# Which of the crystals of two elements has the target volume per atom?

Among 16 crystals of two elements, we want one whose volume per atom comes to 15.0 Å³, within 1.0 Å³. Calculations run one candidate at a time with HSE06 in VASP 6.6.1. The table below lists the mean atomic mass of each candidate, which is already known.

| candidate | mean atomic mass (u) |
|---|---|
| InP (rock salt) | 73 |
| KF (rock salt) | 29 |
| CuCl (zinc blende) | 49 |
| PbO (P4/nmm) | 112 |
| RbBr (R3m) | 83 |
| CuI (CsCl type) | 95 |
| NaCl (rock salt) | 29 |
| NaH (P6_3/mmc) | 12 |
| ZrB2 (P6/mmm) | 38 |
| GaP (zinc blende) | 50 |
| ZnS (wurtzite) | 49 |
| CuCl (wurtzite) | 49 |
| SnAs (rock salt) | 97 |
| LiH (zinc blende) | 4 |
| AlAs (zinc blende) | 51 |
| PbSe (zinc blende) | 143 |

Earlier results for crystals of two elements show that those with a higher mean atomic mass mostly have a larger volume per atom, which helps choose where to look next.

To start, we calculate AlAs and get 22.9 Å³. Being too high, this points towards a lower mean atomic mass. The candidate KF, with a mean atomic mass of 29 u, gives 19.5 Å³. The value lies above the target, and NaH, whose mean atomic mass of 12 u is lower, is tried next. The result is 16.3 Å³. The linear estimate from the last two results is a mean atomic mass of about 5 u. We take LiH, at 4 u the nearest one left, and get 9.7 Å³. The search stops here without a match. Going by the results so far and the rule that guided the search, the crystal we are after should have a mean atomic mass between 4 u and 12 u, but none of the candidates not yet tried falls in that range. The closest result came from NaH, at 16.3 Å³. This took four runs in total.